Calculations with rigid-ion Morse in LAMMPS 22 Jul 2025 are used to determine the pressure at which the lattice parameter c of Ba2TiSnO6 (P4/mmm) comes to 8.0050 Å, within a tolerance of 0.0100 Å. The settings available for the runs are limited to 0, 4, 8 and 16 GPa.

The first run, at 0 GPa, gives 8.0685 Å. The result up to this point is too high. It is known that pressure usually shortens the lattice parameters, so the setting has to be shifted accordingly, and with 8 GPa the calculation gives 7.9522 Å. Drawing a straight line through the two latest results, we expect the target near 4.4 GPa. We therefore run at 4 GPa, the closest setting available, and obtain 8.0073 Å. This meets the target: at 4 GPa the result is 8.0073 Å, reached after three runs in all.